Problem: which of 9 crystals with the rock-salt structure that contain carbon has a shear modulus of 177.86 GPa within 2.00 GPa? The shear modulus is calculated one candidate at a time with PET-OMAD-S in UPET 0.3.1. For each candidate, the mean nearest-neighbour distance is available from earlier calculations. The values are these:

| candidate | mean nearest-neighbour distance (Å) |
|---|---|
| TiC | 2.1466 |
| SnC | 2.3710 |
| HfC | 2.3051 |
| TaC | 2.2200 |
| GeC | 2.1695 |
| NbC | 2.2260 |
| ZrC | 2.3342 |
| InC | 2.3872 |
| VC | 2.0583 |

Earlier results for crystals with the rock-salt structure that contain carbon show that those with a larger mean nearest-neighbour distance mostly have a lower shear modulus. This guides the choice of the next candidate. InC is calculated first. Its shear modulus is 81.95 GPa. Too low. Next: TiC, with a smaller mean nearest-neighbour distance (2.1466 Å). Result: 157.23 GPa. From a straight line through the two latest results, the mean nearest-neighbour distance sought is about 2.0807 Å, so VC, whose mean nearest-neighbour distance of 2.0583 Å is nearest among those remaining, is calculated next. It gives 177.49 GPa. This crystal is the one sought, and the search ends after three runs.